Our aim is to find the biaxial strain in the (110) plane at which Rh (fcc) has an in-plane stress of 5.89 GPa, within 0.70 GPa. To this end we carry out a series of SevenNet-0 calculations in SevenNet. Here the choice is limited: a run can be performed at -2, -1, +1 and +2 %, and at no other setting.

The first run, at −1 %, gives −3.34 GPa. So far the result is too low. Physics tells us that more stretching needs more tensile stress, and following that hint we move to +2 %, where the value comes out at 6.33 GPa.

Since this is within the tolerance of the target, the search ends at this point. If we interpolate between the runs, the value of exactly 5.89 GPa corresponds to about +1.86 %.